# Transverse strain of Cu2ZnSnSe4 (I-42m) as a function of strain along [100] under uniaxial stress

The question is which strain along [100] under uniaxial stress brings the transverse strain of Cu2ZnSnSe4 (I-42m) to 0.35 %, within 0.06 %. It is answered by PET-MAD-S 1.6+D3(BJ) calculations carried out with UPET 0.3.1. Runs are available at -1.6, -0.8, +0.8 and +1.6 % and at no intermediate or further settings.

The run at +1.6 % is the first and gives -0.61 %.
So far the result is too low. From physics, a crystal that is stretched in one direction usually shrinks across it. Accordingly, +0.8 % was run next, and it gave -0.30 %.
From the last two runs, a linear estimate gives roughly -0.88 %. The next run is therefore at -0.8 %, the nearest possible setting, and gives 0.34 %.
The result is within the tolerance, which ends the search. In total, three runs were needed.